The strain along [010] under uniaxial stress at which W7Mo (C2/m) has a transverse strain of 0.261 % (tolerance 0.050 %) is determined from a series of EAM calculations with LAMMPS. Calculations are available only at -1.6, -0.8, +0.8 and +1.6 %.

Run 1: +0.8 %, result -0.219 %. The result is too low. The next setting, -0.8 %, was taken on the side indicated by the fact that a crystal that is stretched in one direction usually shrinks across it. It gave 0.231 %. This satisfies the tolerance for the target value 0.261 %, and the search ends after two runs.